The band gap of ScTaO4 (Pc) as a function of the pressure

A search was made for the pressure at which the band gap of ScTaO4 (Pc) equals 3.43 eV to within 0.02 eV, using PBEsol as implemented in GPAW. Calculations are available only at 0, 3, 6 and 12 GPa, so the search is confined to these settings.

The search begins at 0 GPa, where the value is 2.95 eV.

With the first run placed at one end of the range of settings and its result too low, the remaining candidates all lay on one side, and the following run, at 6 GPa, gave 3.19 eV.

From the last two runs, a linear estimate puts the target at roughly 12.0 GPa. The closest setting that can be used is 12 GPa, where the value is 3.42 eV.

That result falls within the tolerance, which brought the search to an end.